## Finding the strain along [001] under uniaxial stress that gives GaInSbN (Pmc2_1) a chosen mean nearest-neighbour distance

For GaInSbN (Pmc2_1), the question is at which strain along [001] under uniaxial stress the mean nearest-neighbour distance reaches 2.1989 Å, within 0.0008 Å. Calculations with LDA in SIESTA answer it one run at a time. It helps to keep in mind that the calculations cover just -2, -1, 0, +1 and +2 %, and nothing beyond these settings.

At 0 %, the starting point, the result is 2.1899 Å. It is known that stretching a crystal usually moves its atoms apart. Because the result obtained so far is too low, the next run uses +1 %, and it yields 2.1941 Å.

If the result changed in a straight line, the target would lie at about +2.1 %. The run at +2 %, the nearest available setting, gives 2.1985 Å. That result lies within the tolerance, and the search ends here, after three runs.